Here the question is which of 11 crystals that contain nitrogen reaches a minimum direct gap of 2.15 eV within 0.10 eV, answered by calculating one candidate at a time with PBE in SIESTA. Structural relaxation had been carried out separately with PBEsol, prior to the calculations reported here.

The mean atomic mass is already known for every candidate and is listed below.

<table>
<tr><th>candidate</th><th>mean atomic mass (u)</th></tr>
<tr><td>ZrSi2N4 (Cc)</td><td>29.1</td></tr>
<tr><td>YSc2In2N5 (Cm)</td><td>47.8</td></tr>
<tr><td>AlGaB2N4 (P3m1)</td><td>21.8</td></tr>
<tr><td>Y3Al5N8 (Cm)</td><td>32.1</td></tr>
<tr><td>Sc2InN3 (P-3m1)</td><td>41.1</td></tr>
<tr><td>Sn3N4 (I-43d)</td><td>58.9</td></tr>
<tr><td>GaIn2N3 (Cmc2_1)</td><td>56.9</td></tr>
<tr><td>Y3AlIn2N6 (P31m)</td><td>50.6</td></tr>
<tr><td>YGa2In3N6 (P3m1)</td><td>54.7</td></tr>
<tr><td>CsCNO (Pnma)</td><td>43.7</td></tr>
<tr><td>ScInN2 (Cmmm)</td><td>46.9</td></tr>
</table>

In earlier results for crystals that contain nitrogen, a higher mean atomic mass usually came with a smaller minimum direct gap. Candidates were selected with this in mind.

1. To begin, ScInN2 is taken, giving a minimum direct gap of 1.25 eV.
2. Below target. Next is Sc2InN3, chosen for its lower mean atomic mass (41.1 u), with the result 2.14 eV.

Hence this crystal is the one being looked for, and no further candidates need to be examined.